Problem: find the biaxial strain in the (001) plane for which the minimum direct gap of Si2GeSnO8 (P2/m) is 2.233 eV, within 0.010 eV. Method: calculations with PBEsol, carried out in VASP 6.6.1. The available settings are -0.75, 0, +0.75 and +1.5 %, and no other values can be run.

The search begins with a run at 0 %, which gives 2.418 eV.

The first result exceeds the target. A second point is needed to see the direction, so we calculate at -0.75 % and get 2.524 eV.

From a straight line through the two latest points, the target should be near +1.31 %. At +1.5 %, the nearest possible setting, we get 2.232 eV.

Since this value lies within the tolerance, no further run is needed.